How I found the strain along [11-20] under uniaxial stress for a chosen mean nearest-neighbour distance in Al2GaInSe6 (R3)

To find the strain along [11-20] under uniaxial stress that brings the mean nearest-neighbour distance of Al2GaInSe6 (R3) to 2.5453 Å (within 0.0005 Å), I ran a series of PBEsol calculations in GPAW 26.7.0. Keep in mind that I can only compute at -1, 0, +1 and +2 %.

At 0 % the first calculation gives 2.5438 Å.

So far the value is too low. We know that stretching a crystal usually moves its atoms apart, so the next setting I tried was +1 %. It gave 2.5453 Å.

That falls inside the tolerance, and the search took two runs in total.